One at a time, 14 crystals of space group R3m are calculated with PBEsol in the unnamed plane-wave code until one shows a Young's modulus of 192.2 GPa, within 7.0 GPa. Values of the mean nearest-neighbour distance for all candidates are available from earlier calculations and appear below.

| candidate | mean nearest-neighbour distance (Å) |
|---|---|
| Al3GaSb3P | 2.508 |
| Ga3In2N5 | 1.991 |
| B7Sb2As2P3 | 2.029 |
| HfTiC | 2.156 |
| CuGeAsSe | 2.362 |
| Ga3In2P5 | 2.400 |
| Ga4In3P7 | 2.393 |
| HfTiN2 | 2.012 |
| Zn2SeS | 2.349 |
| ZnSnAsP | 2.447 |
| InBPN | 1.809 |
| In7Sb3As4 | 2.682 |
| Cu3AgGe4P4S4 | 2.241 |
| ZrHf2N4 | 2.109 |

Among crystals of space group R3m, a larger mean nearest-neighbour distance has mostly gone with a lower Young's modulus in earlier results, and this guides the search. Calculated first, In7Sb3As4 gives 57.7 GPa. The value falls short, so the choice falls on a smaller mean nearest-neighbour distance: Cu3AgGe4P4S4 (2.241 Å) yields 89.0 GPa. Since the result is too low, the next candidate has a smaller mean nearest-neighbour distance. This is Ga3In2N5, at 1.991 Å, and it gives 191.7 GPa. The crystal thus meets the target within the tolerance, and the search ended.